Aim: to find the strain along [010] under uniaxial stress at which the volume per atom of SrZrO3 (Pnma) reaches 14.043 Å³, within 0.008 Å³. Method: rev-vdW-DF2 calculations in CP2K. Calculations can be carried out at the following settings only: -1.5, -0.75, 0, +0.75 and +1.5 %.

First setting: +1.5 %. Result: 14.238 Å³. The current result is too high. It is known that stretching a crystal usually gives it more volume, so the search moves to 0 %, where the value is 14.121 Å³.

A straight line through the last two runs reaches the target at about -1.00 %. The nearest available setting is -0.75 %, which gives 14.063 Å³. The change was in the right sense but too small. A run further along, at -1.5 %, yields 14.021 Å³. Settings -1.5 % and -0.75 % are neighbours, and the target of 14.043 Å³ lies between their results. Neither result is acceptable. The closest is that for -0.75 %, namely 14.063 Å³, and linear interpolation between the two suggests the target would be met at about -1.11 %.